Among 12 crystals of space group R32 that contain oxygen, the one with a mean nearest-neighbour distance of 2.08 Å, within 0.02 Å, is sought. The mean nearest-neighbour distance is calculated for one candidate at a time with MACE-MPA-0+D3(BJ) in MACE.

The candidates are listed below together with their mean atomic masses, which are known in advance.

| candidate | mean atomic mass (u) |
|---|---|
| GaBiO3 | 65 |
| Ga3InB4O12 | 28 |
| MgSnO3 | 38 |
| SrGeO3 | 42 |
| HfAl2PbO6 | 54 |
| BaSc2TiO6 | 37 |
| LuInO3 | 68 |
| YSc3B4O12 | 23 |
| LuAlO3 | 50 |
| MgAl2SnO6 | 29 |
| MgSiO3 | 20 |
| LuGaO3 | 59 |

Earlier results for crystals of space group R32 that contain oxygen show that those with a higher mean atomic mass mostly have a larger mean nearest-neighbour distance. This was used to guide the choice of candidates.

A first calculation is performed for Ga3InB4O12 and yields a mean nearest-neighbour distance of 1.51 Å. This result is too low, so a crystal with a higher mean atomic mass is taken next: GaBiO3, with a mean atomic mass of 65 u. It gives 2.09 Å. As this value lies within the tolerance of the target, the search among the crystals was concluded with this candidate.